**Selection of a crystal by minimum direct gap from crystals of space group Imm2**

Which of 12 crystals of space group Imm2 has a minimum direct gap of 0.982 eV, within 0.100 eV? To answer this, PBE calculations in GPAW 26.7.0 were run for one candidate at a time.

The mean nearest-neighbour distance of each candidate was known from earlier calculations and is listed below.

```
candidate  mean nearest-neighbour distance (Å)
Cd4HgTe5                                 2.857
SrAl2SnO6                                1.968
MgHfAl2O6                                1.925
Li3SnC2                                  1.939
AlGaInAs3                                2.525
Zn3SO2                                   2.059
Zn2CdO3                                  2.031
SrHfAl2O6                                1.976
Zn4HgTe5                                 2.688
CaHfAl2O6                                1.957
ScAlInN3                                 2.141
Si4SnC5                                  1.918
```

Among crystals of space group Imm2, a larger mean nearest-neighbour distance had mostly gone with a smaller minimum direct gap in earlier results. The search used this as a guide, within crystals of space group Imm2 only.

The first candidate was Li3SnC2, with a calculated minimum direct gap of 0.828 eV. Since the value fell short of the target, Si4SnC5 was chosen for its smaller mean nearest-neighbour distance of 1.918 Å. Its result was 1.021 eV. This was the crystal sought, and the search for 0.982 eV ended after two runs.